# Selection from crystals that contain germanium by effective hole mass

Here the question is which of 9 crystals that contain germanium reaches an effective hole mass of 1.81 mₑ within 0.07 mₑ, answered by calculating one candidate at a time with mBJ in VASP. Before these calculations, the structures had been relaxed with r2SCAN. Listed below is the band gap for each candidate, as known from earlier calculations.

```
candidate,structure,band gap (eV)
Si5Ge2SnC4,R3,1.14
Y2Ge2O7,C2/c,6.24
MgHfCdGeO6,R3,5.05
Mg3Si2Ge2SnN8,P1,2.55
Si2GeSnO8,P-1,4.20
Zn4Si3GeN8,P-4,3.87
ZrSiGe2O6,Pmm2,2.70
BeCdGe2As4,I-4,0.94
Mg2GeSnO6,R3,5.12
```

Earlier results for crystals that contain germanium show that those with a larger band gap mostly have a larger effective hole mass. This trend guided the choice of candidates.

For BeCdGe2As4, the first candidate, the result is 0.19 mₑ. Since the value falls short, a candidate with a larger band gap comes next. That is Si2GeSnO8 (4.20 eV), which gives 1.65 mₑ. From a straight line through the two most recent results, the target corresponds to a band gap of roughly 4.56 eV. The nearest remaining candidate, MgHfCdGeO6 (5.05 eV), gives 2.06 mₑ. Based on the results so far and the rule guiding the search, the sought crystal should have a band gap between 4.20 eV and 5.05 eV. None of the untried candidates falls in this interval, so the search ended without a match after three runs. The closest result was that of Si2GeSnO8, at 1.65 mₑ.